Search over biaxial strain in the (001) plane for a wanted strain normal to the plane of V4Zn5 (I4/mmm)

Using GPAW 26.7.0 with PBEsol, the search determines the biaxial strain in the (001) plane at which the strain normal to the plane of V4Zn5 (I4/mmm) equals 2.375 %, within a tolerance of 0.200 %. Runs are possible only at the following settings: -1.6, -0.8, +0.8 and +1.6 %.

The initial run is made at +0.8 % and returns -1.050 %. The latest result is too low. The next setting is taken from the side indicated by the fact that a crystal that is stretched in a plane usually gets thinner across it, so the search proceeds to -0.8 %, where the value is 1.127 %. The linear estimate from the last two runs is about -1.72 %. Taking the nearest available setting, -1.6 %, the calculation gives 2.261 %. This meets the target within the allowed tolerance, and the search ends with three runs in total.